# Search among crystals that contain vanadium for a crystal with the wanted Sommerfeld coefficient

Runs with PBEsol+DMFT in w2dynamics are made on 8 crystals that contain vanadium, one candidate at a time, to find one with a Sommerfeld coefficient of 6.50 mJ/(K²·mol of atoms) to within 0.10 mJ/(K²·mol of atoms). The crystal structures had been relaxed beforehand with rVV10. DMFT describes the paramagnet at 600 K. For each candidate, the quasiparticle mass enhancement from previous calculations is listed below.

```
candidate  structure  mass enhancement
VSe2       CdI2 type               1.6
VSnS4          P-3m1               1.9
TiVS4          P-3m1               1.6
HfVSe2S2       P-3m1               2.0
ZrVS4          P-3m1               1.8
VS2           P6_3mc               1.4
HfVS4          P-3m1               1.8
HfVSe4         P-3m1               2.0
```

The choice is steered by earlier results for crystals that contain vanadium, in which quasiparticle mass enhancement and Sommerfeld coefficient mostly rise together, a larger quasiparticle mass enhancement going with a larger Sommerfeld coefficient.

A first run on HfVSe2S2 returns a Sommerfeld coefficient of 7.66 mJ/(K²·mol of atoms).

As the result is above the target, the next candidate should have a smaller quasiparticle mass enhancement. HfVS4, at 1.8, comes out at 5.62 mJ/(K²·mol of atoms).

On a straight line through the last two results, the target would lie at a quasiparticle mass enhancement of roughly 1.9. Among the remaining candidates VSnS4 comes closest, with 1.9. It gives 6.53 mJ/(K²·mol of atoms).

This crystal meets the target of 6.50 mJ/(K²·mol of atoms), so no further candidates need checking.